Selection of crystals of space group F-43m with a given mean nearest-neighbour distance

Using SevenNet-0 in SevenNet, the mean nearest-neighbour distance of 10 crystals of space group F-43m is calculated one candidate at a time until one lies within 0.0200 Å of 2.2721 Å. For all candidates, the mean atomic mass is known in advance:

| candidate | mean atomic mass (u) |
|---|---|
| AlCu2Mo | 62.51 |
| AlCuPtRh | 97.13 |
| NaLaHfNbO6 | 52.93 |
| LaTiAlSnO6 | 42.85 |
| LiCoIrSi | 71.54 |
| AgAu2Bi | 177.70 |
| TiNbCo4 | 62.75 |
| BaSrZrSnO6 | 53.09 |
| HgSO4 | 49.44 |
| CaZrNbPbO6 | 52.74 |

Among crystals of space group F-43m, a higher mean atomic mass has mostly gone with a larger mean nearest-neighbour distance in earlier results, and the search uses this as a guide.

We start with LaTiAlSnO6, which gives 2.0811 Å.

Being below the target, this calls for a higher mean atomic mass. TiNbCo4, at 62.75 u, gives 2.5000 Å.

A linear estimate from the last two results places the target near a mean atomic mass of 51.92 u. The closest remaining candidate is CaZrNbPbO6, at 52.74 u, with 2.2160 Å.

A straight line through the last two results puts the target at a mean atomic mass of about 54.72 u. Of the remaining candidates, BaSrZrSnO6 comes nearest (53.09 u) and gives 2.2593 Å.

This crystal satisfies the tolerance and is the one looked for, and the search concludes after four runs.